### Selection by formation energy from crystals that contain germanium

The task in this entry is to find, among 8 crystals that contain germanium, one whose formation energy is -0.65 eV/atom within 0.08 eV/atom. Each candidate is calculated separately with r2SCAN in VASP. For each candidate, the table gives its volume per atom from earlier calculations.

| candidate | structure | volume per atom (Å³) |
|---|---|---|
| GeSnO4 | Cmmm | 10.721 |
| Cd2GeSn2O8 | C2/m | 13.716 |
| ZnGeN2 | R-3m | 9.525 |
| LuAuGe | P6_3mc | 20.036 |
| TiGeO4 | P2_1/c | 9.907 |
| Si2Ge3Sn2C | Pmm2 | 21.294 |
| ZrPdGe | half-Heusler | 19.248 |
| Ge3Sn2Pb7 | P3m1 | 35.523 |

Earlier results for crystals that contain germanium show that those with a larger volume per atom mostly have a higher formation energy, and I use this to guide the choice.

For Cd2GeSn2O8, the first candidate, the result is -1.57 eV/atom. Too low. I therefore pick Si2Ge3Sn2C, whose volume per atom is larger at 21.294 Å³, and obtain 0.26 eV/atom. The linear estimate through the last two points is a volume per atom of 17.526 Å³. The nearest candidate still open is ZrPdGe, with 19.248 Å³. The result is -0.86 eV/atom. A linear estimate from the last two results places the target near a volume per atom of 19.632 Å³. The closest remaining candidate is LuAuGe (20.036 Å³). It gives -0.84 eV/atom. After four runs, I have not found a suitable crystal. The results and the search rule place the volume per atom of the wanted crystal between 20.036 Å³ and 21.294 Å³, and no candidate left untried lies in that interval. The nearest value I obtained was -0.84 eV/atom, for LuAuGe.